Tuning the density of Si2Ge3Sn (I-4m2) by biaxial strain in the (001) plane

Calculations with PBEsol in VASP are used to find the biaxial strain in the (001) plane at which Si2Ge3Sn (I-4m2) attains a density of 4.605 g/cm³, to within 0.010 g/cm³. Runs can be carried out at 0, +1, +2 and +3 %, and at no other setting.

Starting at 0 %, the calculation returns 4.637 g/cm³. Physical reasoning fixes the next step. The present value is too high, and stretching a crystal usually lowers its density, so the search continues with +2 %, giving 4.533 g/cm³.

Following a straight line through the two latest results leads to about +0.6 %. The nearest setting, +1 %, produces 4.583 g/cm³. No available setting meets the target within the tolerance. The target of 4.605 g/cm³ lies between the results for the neighbouring settings 0 % and +1 %, but neither result is close enough. The nearest is +1 %, with 4.583 g/cm³, and a linear interpolation between the two reaches the target at about +0.6 %.